Which of 12 crystals that contain tungsten has a formation energy of -2.8101 eV/atom, within 0.0900 eV/atom? We calculate the formation energy with MS2 in VASP, one candidate at a time.

Earlier calculations provide the mean nearest-neighbour distance of every candidate, as listed here.

| candidate | structure | mean nearest-neighbour distance (Å) |
|---|---|---|
| TaNbW2 | P4/mmm | 2.778 |
| Ta2WB6 | R-3m | 1.946 |
| TaW2MoP4 | Amm2 | 2.460 |
| WGe2 | I4/mmm | 2.672 |
| Ti2W2Si3Ge | Pmm2 | 2.604 |
| WMo3N4 | P-6m2 | 2.148 |
| Nb2W2Si3Ge | Pmm2 | 2.564 |
| Hf2WSiO8 | P2 | 1.879 |
| WAs2 | I4/mmm | 2.644 |
| TiWCN | R3m | 2.122 |
| AlW2C | P6_3/mmc | 2.289 |
| VWO4 | I-4m2 | 1.938 |

For crystals that contain tungsten, earlier results point to a simple trend: the mean nearest-neighbour distance and the formation energy tend to rise together, so a larger mean nearest-neighbour distance mostly means a higher formation energy. That trend guides our choice. Our first calculation is for TaNbW2, with a result of -0.0496 eV/atom. That is too high, so next we take a crystal with a smaller mean nearest-neighbour distance: Hf2WSiO8, whose mean nearest-neighbour distance is 1.879 Å. It gives -2.8540 eV/atom. So this crystal is the one we were searching for, and we can stop here.